## A survey of films that contain sulfur in search of a wanted surface energy

Which of 9 films that contain sulfur has a surface energy of 0.7 J/m², within 0.1 J/m²? We answer this by calculating candidates one by one with LDA in VASP.

We begin from the mean nearest-neighbour distance of each candidate, known from earlier calculations and shown in the table below.

```json
[
  {"candidate": "ZnCdHgS3(010)", "crystal structure": "Imm2", "film": "7.9 Å", "mean nearest-neighbour distance (Å)": 2.36},
  {"candidate": "Cd2TeS(11-20)", "crystal structure": "P3m1", "film": "6.5 Å", "mean nearest-neighbour distance (Å)": 2.53},
  {"candidate": "Cd2SeS(110)", "crystal structure": "P4/mmm", "film": "10.9 Å", "mean nearest-neighbour distance (Å)": 2.67},
  {"candidate": "CdHgTeS(11-20)", "crystal structure": "P3m1", "film": "8.7 Å", "mean nearest-neighbour distance (Å)": 2.54},
  {"candidate": "MgS(10-10)", "crystal structure": "P6_3mc", "film": "6.9 Å", "mean nearest-neighbour distance (Å)": 2.35},
  {"candidate": "Zr2HfS6(11-20)", "crystal structure": "P-3m1", "film": "9.3 Å", "mean nearest-neighbour distance (Å)": 2.47},
  {"candidate": "Mg2SeS(11-20)", "crystal structure": "R3m", "film": "14.2 Å", "mean nearest-neighbour distance (Å)": 2.43},
  {"candidate": "CdS(001)", "crystal structure": "rock salt", "film": "13.5 Å", "mean nearest-neighbour distance (Å)": 2.64},
  {"candidate": "TiS(11-20)", "crystal structure": "WC type", "film": "8.0 Å", "mean nearest-neighbour distance (Å)": 2.39}
]
```

Since earlier results for films that contain sulfur show that a larger mean nearest-neighbour distance mostly goes with a lower surface energy, this trend serves as a guide in the search.

1. We begin with Cd2SeS(110), which gives 0.4 J/m².
2. That falls short, so a crystal with a smaller mean nearest-neighbour distance is next. For CdS(001), with a mean nearest-neighbour distance of 2.64 Å, we find 0.5 J/m².
3. Since the result is too low, we move to CdHgTeS(11-20), whose mean nearest-neighbour distance of 2.54 Å is smaller. Its result is 0.2 J/m².
4. Contrary to the rule of thumb, CdHgTeS(11-20) takes us further from the target. The mean nearest-neighbour distance alone does not decide the outcome. Being below the target, this points to a smaller mean nearest-neighbour distance, so we try Mg2SeS(11-20) at 2.43 Å. It yields 0.6 J/m².

It matches the target of 0.7 J/m², and the search stops with this crystal.